# Screening crystals with the zinc-blende structure by minimum direct gap

There are 11 crystals with the zinc-blende structure to choose from, and the goal is a minimum direct gap of 2.31 eV within 0.10 eV. Candidates are calculated in turn with B3LYP in PySCF. All geometries come from an earlier relaxation with PBEsol.

For each candidate the mean atomic mass is already available, as listed here.

```
candidate  mean atomic mass (u)
AlP                       28.98
CdS                       72.23
ZnO                       40.69
GaP                       50.35
LiCl                      21.20
GaN                       41.87
AlSb                      74.37
ZnTe                      96.49
AgCl                      71.66
GaAs                      72.32
CuCl                      49.50
```

The choice follows a trend seen in earlier results for crystals with the zinc-blende structure: those with a higher mean atomic mass mostly have a smaller minimum direct gap.

I started with GaAs and got a minimum direct gap of 1.49 eV. To bring the value up, the next candidate has a lower mean atomic mass: AgCl (71.66 u). The result is 2.56 eV. That is too high, so the next pick has a higher mean atomic mass: CdS, with 72.23 u. It gives 2.38 eV. That is within the tolerance, so this crystal is the one being looked for.